Screening the maximum zone-centre phonon frequency without LO shift of crystals of space group I4/mmm

The search covers 12 crystals of space group I4/mmm, looking for a maximum zone-centre phonon frequency without LO shift of 207.69 cm⁻¹ with a tolerance of 20.00 cm⁻¹. Each candidate is calculated separately with r2SCAN in the unnamed plane-wave code. For all candidates, the mean atomic mass is available beforehand:

```
candidate	mean atomic mass (u)
Sc3In2N5	43.5
Ti2Pd	67.4
WAs2	111.2
Al3In	48.9
LaAu2Si2	117.8
Sc3Ga2N5	34.4
LaNi2Ge2	80.3
Al3Mo	44.2
FeCo2	57.9
Sc3Al2N5	25.9
Zr3In	97.1
Cd2SiO4	45.3
```

Within crystals of space group I4/mmm, those with a higher mean atomic mass have mostly shown a lower maximum zone-centre phonon frequency without LO shift in earlier results, and the selection follows this rule.

1. Ti2Pd comes first and gives 316.64 cm⁻¹.
2. This is too high, so a crystal with a higher mean atomic mass is next: LaNi2Ge2, with 80.3 u. It gives 235.02 cm⁻¹.
3. With the result above the target, the search moves to a higher mean atomic mass and takes Zr3In (97.1 u), which gives 202.36 cm⁻¹.

This is the crystal that matches 207.69 cm⁻¹, found after three runs.